Which of the crystals of space group C2/m came closest to the wanted density

Which of 13 crystals of space group C2/m had a density of 7.9 g/cm³, within 0.2 g/cm³? To find out, we calculated the density of one candidate at a time, using SevenNet-l3i5 in SevenNet.

For every candidate, the mean atomic mass was known in advance. It is given in the table below.

| candidate | mean atomic mass (u) |
|---|---|
| Mo2As3 | 83.3 |
| K2CuF4 | 31.1 |
| ScGaN2 | 35.7 |
| TiSn3Se4S4 | 70.7 |
| Tl6Br5Cl | 138.4 |
| FeRuBi2O6 | 67.1 |
| CdPb5Se2S4 | 119.5 |
| Gd2O3 | 72.5 |
| TiO | 31.9 |
| LaGaO3 | 51.3 |
| Sc3AlN4 | 27.2 |
| NaZr2BiO6 | 51.0 |
| LaAlAu2O4 | 78.0 |

Our choice was guided by earlier results for crystals of space group C2/m. In those, a higher mean atomic mass had mostly come with a higher density. We started with LaGaO3. Its density was 5.6 g/cm³. The last value was too low, so we looked for a higher mean atomic mass. With 83.3 u, Mo2As3 fit, and it gave 7.8 g/cm³. This was the crystal we had been looking for, so the search stopped here.